This section determines the strain along [11-20] under uniaxial stress for which TaNbC2 (R-3m) attains a density of 11.03 g/cm³, to within 0.01 g/cm³, using PBE calculations in CP2K. The calculations are possible at the settings 0, +1, +2 and +3 % and at no others.

Starting at 0 %, the calculation returns 11.09 g/cm³. Stretching a crystal usually lowers its density, as is known from physics. With the current value too high, this fixes the side on which the next setting lies, and +2 % was therefore run. Its result was 10.97 g/cm³. A straight line through the last two results reaches the target at about +1.0 %. The nearest available setting is +1 %, which gives 11.03 g/cm³. This result lies close enough to the target, so no further runs are needed.